Which of 10 crystals of the WC type has a bulk modulus of 400.80 GPa, within 10.00 GPa? We calculated the bulk modulus for one candidate at a time with MACE-MPA-0 in MACE 0.3.16. The table gives the formation energy of each candidate, taken from earlier calculations.

| candidate | formation energy (eV/atom) |
|---|---|
| TaCu | 0.284 |
| CaEu | 0.004 |
| CrC | 0.054 |
| AgMo | 0.548 |
| CoPt | -0.037 |
| TaC | -0.269 |
| WC | -0.120 |
| MoC | -0.084 |
| TaN | -1.098 |
| NbN | -1.087 |

The choice is guided by earlier results for crystals of the WC type: in these, a higher formation energy usually comes with a lower bulk modulus. The first candidate is TaCu, with a bulk modulus of 135.16 GPa. The value is too low, so the next candidate, TaC, has a lower formation energy (-0.269 eV/atom). It yields 301.24 GPa. That is too low, so next is a crystal with a lower formation energy: NbN, at -1.087 eV/atom. It gives 408.14 GPa. This is the crystal sought, so the search ends here.